Search over share of Te replaced by Se for a chosen lattice parameter a of WMoTe4 (single layer)

Target: a lattice parameter a of 3.4278 Å for WMoTe4 (single layer), within 0.0100 Å. Calculations with Stillinger-Weber in LAMMPS search over share of Te replaced by Se. Runs can be made at 0, 37.5, 50, 75 and 100 % and at no other settings.

The search starts at 75 % and gets 3.3662 Å. That is too low, and one run does not show which way to go. A second run at 100 % gives 3.2988 Å. The last two runs, joined by a straight line, point to about 52 %. 50 % is the closest available and gives 3.4283 Å. The result lies within tolerance, and the search is complete after three runs.